Our aim is to find the biaxial strain in the (001) plane at which MnS (I-4m2) has a volume per atom of 20.33 Å³, within 0.03 Å³. To this end we carry out a series of PBE calculations in VASP. The only settings at which we can run the calculation are -2, -1, 0, +1 and +2 %.

At 0 %, the first calculation gives a value of 20.58 Å³. We know that stretching a crystal usually gives it more volume. With the current value too high, this points us toward -1 %, and the run there gives 20.45 Å³. A straight line through the last two runs reaches the target at about -1.9 %. The nearest available setting is -2 %, which gives 20.31 Å³. This meets the target of 20.33 Å³ within the tolerance, which brings the search to an end.